Using PBE in GPAW 26.7.0, the work function was calculated for one candidate at a time, to find which of 13 films that contain germanium reaches 4.41 eV, within 0.05 eV.

Previous calculations already provide the mean nearest-neighbour distance for all candidates. They are collected in the table.

| candidate | crystal structure | film | mean nearest-neighbour distance (Å) |
|---|---|---|---|
| SrGe2(11-20) | CdI2 type | 6.3 Å | 2.848 |
| SrSc2HfGe2(100) | I4mm | 6.3 Å | 2.877 |
| W5Si5Ge3C2(110) | – | 12 Å, C at the surface | 2.296 |
| Rh2SiGe(100) | Pmn2_1 | 8.0 Å | 2.403 |
| Rh3Ge2As(100) | – | 9 Å, As at the surface | 2.451 |
| Li2CdSiGe2(11-20) | R3m | 6.5 Å | 2.574 |
| WMoSi2Ge2(010) | Amm2 | 4.6 Å | 2.550 |
| WMoSi3Ge(110) | P4mm | 4.6 Å | 2.553 |
| NiPtGe2(010) | Pmc2_1 | 12.1 Å | 2.420 |
| CoIrSiGe(001) | P2_1 | 9.5 Å | 2.366 |
| Ru2SiGe(001) | P2_1 | 9.6 Å | 2.417 |
| Ni2Ge3(10-10) | P-3m1 | 10.5 Å | 2.383 |
| LiMgAgGe(110) | – | 9 Å, Mg at the surface | 2.726 |

Among films that contain germanium, a larger mean nearest-neighbour distance has mostly gone with a smaller work function in earlier results, and the search uses this. A first calculation for LiMgAgGe(110) yields a work function of 3.68 eV. Since the value is too low, the next candidate should have a smaller mean nearest-neighbour distance. That is Rh3Ge2As(100), at 2.451 Å, and it yields 4.75 eV. A straight line through the last two results puts the target at a mean nearest-neighbour distance of about 2.538 Å. Of the crystals left, WMoSi2Ge2(010) comes nearest (2.550 Å), and it gives 4.44 eV. This crystal meets the target of 4.41 eV and is the one we wanted. The search took three runs.